Among 11 crystals that contain sulfur, we look for one with a band gap of 0.910 eV within 0.100 eV, calculating candidates one at a time with PBEsol0 in VASP 6.6.1. All crystal structures were relaxed beforehand with PBEsol. For all candidates, the mean atomic mass is known beforehand and listed below.

```
candidate          mean atomic mass (u)
ScCuS2 (P3m1)                        43
Zn2Sn2SeS3 (P3m1)                    68
Zn4TeS3 (P-4m2)                      61
CaSO4 (F-43m)                        23
SbSI (P2_1/m)                        94
Pb2TeS (R-3m)                       144
HgS (zinc blende)                   116
KCrSb2S7 (C2)                        51
Hg5Te4S (R3m)                       155
Mg6Te4SeS (C2/m)                     64
Zn2SeS (Cm)                          60
```

Among crystals that contain sulfur, a higher mean atomic mass has mostly gone with a smaller band gap in earlier results. The choice is guided by this.

1. The search begins with Zn4TeS3, with a band gap of 2.701 eV.
2. The value exceeds the target, so SbSI, with a higher mean atomic mass of 94 u, comes next and gives 2.499 eV.
3. This is too high, so a crystal with a higher mean atomic mass follows: Pb2TeS (144 u), which gives 1.377 eV.
4. Since the result is too high, we turn to a higher mean atomic mass and take Hg5Te4S (155 u). It gives 0.551 eV.

After four runs, the search (target: 0.910 eV) ended without a match. The results and the guiding rule point to a mean atomic mass between 144 u and 155 u, yet no remaining candidate lies in that interval. The closest result was 0.551 eV, for Hg5Te4S.